Below, 12 crystals that contain platinum are examined one at a time until one has an elastic constant C13 within 5.00 GPa of 161.77 GPa. Each elastic constant C13 is calculated with PBEsol in the unnamed plane-wave code. We already have the volume per atom of every candidate from earlier calculations. These values are:

```
candidate    structure  volume per atom (Å³)
Cu3AgPt2          P3m1                 13.61
TiAgPt2          P-6m2                 15.46
TaPt4             I4/m                 15.34
Al6Cu3PtRu2     P4/mmm                 13.26
PaPt3         P6_3/mmc                 17.58
TiNbPtRu          P4mm                 15.24
Al2CoPt         P4/mmm                 12.84
Ag3Pt           I4/mmm                 16.13
K4PdPt            R-3m                 36.10
YPt6B2          P6/mmm                 16.08
NbCu2Pt         P4/mmm                 14.12
BaGa3Pt           I4mm                 21.26
```

For crystals that contain platinum, earlier results suggest that a larger volume per atom usually comes with a lower elastic constant C13, and the search follows this.

For the first candidate, BaGa3Pt, the elastic constant C13 comes out as 61.48 GPa. Too low. Moving to a smaller volume per atom, the search takes Al2CoPt, at 12.84 Å³, which returns 165.69 GPa. So this is the crystal that was looked for, and no further candidates need to be checked.